A scan over the strain along [11-20] under uniaxial stress to reach a wanted transverse strain for Al7Co4Cu3 (P3m1)

We want to find the strain along [11-20] under uniaxial stress that brings the transverse strain of Al7Co4Cu3 (P3m1) to 0.275 %, give or take 0.050 %, using MACE-MPA-0 in MACE 0.3.16. Runs can be done at -1.6, -0.8, +0.8 and +1.6 %, but not at any setting in between or beyond.

The first run, at +0.8 %, gives -0.258 %.

The current result is too low. Given that a crystal that is stretched in one direction usually shrinks across it, the setting -0.8 % is the sensible next step, and it yields 0.251 %.

That meets the target of 0.275 %. The search is complete after two runs.